To find, among 12 crystals of space group Pmm2, the one with a mean nearest-neighbour distance of 2.59 Å, within 0.02 Å, I calculated the candidates one by one using PBE in the unnamed plane-wave code.

For every candidate the mean atomic mass was already available, as the table below shows.

<table>
<tr><th>candidate</th><th>mean atomic mass (u)</th></tr>
<tr><td>MnCuAuPt</td><td>127.63</td></tr>
<tr><td>Fe3Co3P4</td><td>46.82</td></tr>
<tr><td>NiRu11</td><td>97.54</td></tr>
<tr><td>Ti2TaCo8Ni</td><td>67.24</td></tr>
<tr><td>AlGaPN</td><td>35.42</td></tr>
<tr><td>Hf3TiS8</td><td>69.98</td></tr>
<tr><td>Co5Rh</td><td>66.26</td></tr>
<tr><td>Sc3InN4</td><td>38.21</td></tr>
<tr><td>Ti2Ta2Si3Ge</td><td>76.81</td></tr>
<tr><td>Zr2HfGeSe8</td><td>88.78</td></tr>
<tr><td>PtIr2RuSi8</td><td>75.44</td></tr>
<tr><td>TiSi3O8</td><td>21.68</td></tr>
</table>

Among crystals of space group Pmm2, a higher mean atomic mass has mostly gone with a larger mean nearest-neighbour distance in earlier results, which helped decide which candidate to try.

The first candidate was TiSi3O8, with a mean nearest-neighbour distance of 1.80 Å.

That is too low, so next I took a crystal with a higher mean atomic mass: NiRu11, whose mean atomic mass is 97.54 u. It gave 2.63 Å.

The last two results, joined by a straight line, point to a mean atomic mass of about 93.88 u. Among the remaining crystals Zr2HfGeSe8 is closest, with 88.78 u, and it gave 2.59 Å.

That matches 2.59 Å, so this crystal is the one the search was after.